# Searching among crystals that contain germanium for a given density

Among 8 crystals that contain germanium, the search is for a crystal with a density of 6.328 g/cm³, within 0.090 g/cm³, and the candidates are taken one by one and calculated with PBE using CP2K 2026.2. The mean atomic mass of each candidate is already known and is listed in the table below.

<table>
<tr><th>candidate</th><th>structure</th><th>mean atomic mass (u)</th></tr>
<tr><td>BaPtGe</td><td>P2_13</td><td>135.01</td></tr>
<tr><td>Ti3V2Ge3</td><td>P6_3/mcm</td><td>57.92</td></tr>
<tr><td>GePbB2O6</td><td>R-3</td><td>39.74</td></tr>
<tr><td>ScInGeTe4</td><td>Cmme</td><td>106.12</td></tr>
<tr><td>Si4Ge2SnC</td><td>Cm</td><td>48.54</td></tr>
<tr><td>Si3Ge4Pb2C</td><td>R3m</td><td>80.12</td></tr>
<tr><td>SiGeO4</td><td>P2_12_12</td><td>27.45</td></tr>
<tr><td>Si3Ge4</td><td>R3m</td><td>53.54</td></tr>
</table>

Earlier results for crystals that contain germanium show that those with a higher mean atomic mass mostly have a higher density, and this trend guides the choice of candidates.

1. The search opens with GePbB2O6, for which the density comes to 5.688 g/cm³.
2. Since this is too low, a crystal with a higher mean atomic mass is taken next: Ti3V2Ge3, with a mean atomic mass of 57.92 u, which gives 6.290 g/cm³.

This is accordingly the crystal that the search set out to find.